Calculations with PBEsol in GPAW determine the biaxial strain in the (10-10) plane that brings the volume per atom of Bi4P2Te5Se (P3m1) to 29.54 Å³ within 0.07 Å³. Of all settings, only -2, -1, 0, +1 and +2 % can be used for runs.

First run at 0 % gives 28.82 Å³. +1 % comes next, because the value is too low and stretching a crystal usually gives it more volume. It yields 29.18 Å³.

A straight line through the last two runs reaches the target at about +2.0 %. The nearest available setting, +2 %, gives 29.54 Å³. That matches 29.54 Å³ within tolerance, and the search stops here, after three runs.